We search for the pressure that brings the lattice parameter a of PbSe (rock salt) to 5.856 Å, within 0.010 Å, using PET-OMAD-S calculations in UPET 0.3.1. Runs can be made at 0, 2, 4, 6 and 8 GPa and at no other settings.

The first run, at 0 GPa, gives 6.104 Å. Because pressure usually shortens the lattice parameters, a value that is too high points to the next setting, 2 GPa. It gives 6.026 Å. Fitting a straight line to the last two runs puts the target near 6.4 GPa. At 6 GPa, the nearest available setting, the result is 5.905 Å. By linear estimate from the last two runs, the target lies at about 7.6 GPa. The run at 8 GPa, the nearest setting available, gives 5.857 Å. The result is within tolerance, which ends the search after four runs.

The runs, listed in the order in which they were made:

| pressure (GPa) | a (Å) |
|---|---|
| 0 | 6.104 |
| 2 | 6.026 |
| 6 | 5.905 |
| 8 | 5.857 |